## A crystal with a specified mean nearest-neighbour distance from among crystals of space group I-4m2

Among 10 crystals of space group I-4m2, we searched for one with a mean nearest-neighbour distance of 2.3428 Å, within 0.0300 Å, calculating one candidate at a time with VASP at the PBEsol level.

For every candidate, the mean atomic mass was available beforehand and is given below.

```
candidate   mean atomic mass (u)
BeCd2Te2Se                    95
In2SnSe4                      95
Cd3Hg2Se5                    113
ZnBeTeSe                      70
CaAuPdSi2                     80
ZrTi2WGe4                     83
MgAl2Ga                       37
Zn2SnO3                       50
NbCrO4                        35
ZrTiO4                        34
```

Earlier results for crystals of space group I-4m2 show that those with a higher mean atomic mass mostly have a larger mean nearest-neighbour distance. This guides the choice among the candidates.

For the first candidate, Cd3Hg2Se5, the calculation gives 2.6432 Å.

With the result above the target, we turned to CaAuPdSi2, whose mean atomic mass of 80 u is lower, and found 2.5745 Å.

Being too high, this led us to a candidate with a lower mean atomic mass, namely Zn2SnO3 (50 u), for which the calculation gives 2.0374 Å.

On a linear estimate from the two most recent results, the target corresponds to a mean atomic mass near 67 u. The closest remaining candidate is ZnBeTeSe, at 70 u. Its result is 2.3617 Å.

As this value agrees with 2.3428 Å within the tolerance, this is the crystal sought, and the search ends here.